One candidate at a time, PBEsol calculations in SIESTA give the minimum direct gap of 11 crystals of space group R3m, until one reaches 1.630 eV within 0.050 eV. The geometries come from an earlier relaxation with PBE.

The mean atomic mass of each candidate is already known and listed below.

```
candidate   mean atomic mass (u)
AlB4N5                     14.03
Zn2In2CdO6                 51.71
MgZn3SnO6                  39.56
AlBAs2                     46.91
GaInAsP                    72.61
Sc3AlInN5                  34.67
Mg4TeSe3                   57.72
SiGe3                      61.49
ZrSiC2                     35.83
Ti2AlNi2P                  45.18
Al3GaAs3P                  50.80
```

Within crystals of space group R3m, earlier results link a higher mean atomic mass to a smaller minimum direct gap in most cases. This points the search to the next candidate. Starting with Zn2In2CdO6, we obtain a minimum direct gap of 0.442 eV. This is too low, so a crystal with a lower mean atomic mass is next: Sc3AlInN5, with 34.67 u. It gives 1.599 eV. That settles the search: this crystal is the one wanted.